I search for the thickness of a film with (110) faces that gives RbBr (rock salt) an ionisation energy of 5.716 eV (tolerance 0.010 eV), calculating with PBEsol in ABINIT 10.8.3. The settings available to me are 4.8, 9.7, 14.5 and 19.4 Å, and no others.

First run at 14.5 Å: 5.497 eV. The value is below the target, but one point is not enough to know which way to go. At 19.4 Å I get 5.493 eV. Wrong direction. Next run at 4.8 Å, on the other side: 5.722 eV. That is within the tolerance, so I stop here after three runs.